**Search for a target Young's modulus among crystals that contain silver**

This section identifies which of 8 crystals that contain silver has a Young's modulus of 50.1 GPa, within 0.9 GPa. The Young's modulus is calculated for one candidate at a time with N12 in VASP. Values of formation energy for the candidates, obtained in earlier calculations, are collected in the table below.

| candidate | formation energy (eV/atom) |
|---|---|
| In3AgP2Te2 (P-4m2) | -0.173 |
| AlCd2AgSe4 (I-42m) | -0.519 |
| Ag2HgSnTe3S (Cc) | -0.122 |
| LiGa2AgSe4 (I-4) | -0.632 |
| AlAgSiS4 (I-4) | -0.654 |
| Mg2InAgSe4 (I-42m) | -0.688 |
| Ca2InAgSe4 (I-42m) | -0.948 |
| CaMgInAgSe4 (I-4) | -0.819 |

For crystals that contain silver, previous results show a higher Young's modulus in most cases where the formation energy is higher. This relation directs the search. The first candidate is Ca2InAgSe4, with a Young's modulus of 14.4 GPa. Since the result is too low, In3AgP2Te2 is chosen next for its higher formation energy (-0.173 eV/atom). Its calculation yields 56.7 GPa. Since the result is too high, LiGa2AgSe4 is chosen next for its lower formation energy (-0.632 eV/atom). Its calculation yields 50.2 GPa. This crystal is therefore the one sought, and the search ends.